### Hunting through single layers for a target effective electron mass

I had 12 single layers and wanted one with an effective electron mass of 0.30 mₑ, give or take 0.04 mₑ. Using PBE in SIESTA, I calculated the effective electron mass for one candidate after another.

The table below lists the minimum direct gap for every candidate, taken from earlier calculations.

```
candidate  minimum direct gap (eV)
BiSbTeSe2                    1.217
BaBi2Te4                     1.286
PbF4                         2.162
SiF4                         6.749
Hf4SeS7                      1.091
YCl3                         5.004
ScSbTeSe2                    1.401
HfSeS                        1.600
BiCl3                        3.322
Ge4SeS7                      0.603
PbI2                         2.964
SnSeS                        1.363
```

To pick the next candidate, I leaned on a pattern seen in earlier results for single layers: where the minimum direct gap is larger, the effective electron mass is mostly larger as well.

1. I began with SiF4 and got 0.76 mₑ.
2. The result is above the target, so I picked YCl3, whose minimum direct gap is smaller at 5.004 eV. It gives 2.39 mₑ.
3. That step with YCl3 took me further from the target, which shows that the minimum direct gap is not everything. The search goes on. Since the value is too high, I chose Ge4SeS7, with a minimum direct gap of 0.603 eV, which is smaller. The result is 0.29 mₑ.

That value is what I was looking for, so the search ends with this crystal.